Runs with PBE+D3(BJ) in GPAW are used to locate the strain along [010] under uniaxial stress at which the density of ZrSe3 (P2_1/m) equals 5.89 g/cm³, within 0.01 g/cm³. Available settings for the runs: -1, 0, +1 and +2 %. No other values can be run.

Run 1, at 0 %, gives 5.92 g/cm³.

With the value too high, +2 % is taken next, since stretching a crystal usually lowers its density. Obtained: 5.86 g/cm³.

A straight line through the last two runs reaches the target at about +1.0 %. Nearest available setting +1 %: 5.89 g/cm³.

The target was 5.89 g/cm³, and this result is within tolerance. Done.

The table gives every run in order of execution.

```
strain (%)  density (g/cm³)
0                      5.92
2                      5.86
1                      5.89
```